The task is to find, among 15 crystals that contain tin, the one with a band gap of 1.9 eV within 0.1 eV. Calculations with BLYP in Quantum ESPRESSO treat the candidates one by one. The geometries rest on a prior relaxation with PBEsol, a different method from the one used for the values. The table below gives the known mean atomic mass for all candidates.

| candidate | structure | mean atomic mass (u) |
|---|---|---|
| Ni4CuAgSnSb | I-4m2 | 80.8 |
| Ge3SnSe4 | Cm | 81.6 |
| Si2SnO6 | C222 | 30.1 |
| KSn2AsBr2 | P-6m2 | 85.2 |
| KLaHfSnO6 | F-43m | 57.1 |
| TiSiSn2O8 | P-1 | 36.8 |
| AgSn | P-3m1 | 113.3 |
| HfSnO4 | R-3m | 60.2 |
| Ge3SnTe4 | Cm | 105.9 |
| HfTiSn2O6 | Amm2 | 56.0 |
| CdSnO3 | R-3 | 55.8 |
| NiPdSn2 | Pmn2_1 | 100.6 |
| In2AgSn2 | Fmm2 | 115.0 |
| SiGe3Sn2N8 | Cm | 42.5 |
| Cu2ZnSnSe4 | I-4 | 78.4 |

Earlier results for crystals that contain tin show that those with a higher mean atomic mass mostly have a smaller band gap. This guides the choice of candidates.

1. In2AgSn2 comes first and gives 0.0 eV.
2. Since the value lies below the target, the search picks Cu2ZnSnSe4, whose mean atomic mass of 78.4 u is lower. It gives 0.0 eV.
3. Too low. A candidate with a lower mean atomic mass follows, namely TiSiSn2O8 at 36.8 u, and yields 1.9 eV.

With this match, the search concludes after three runs.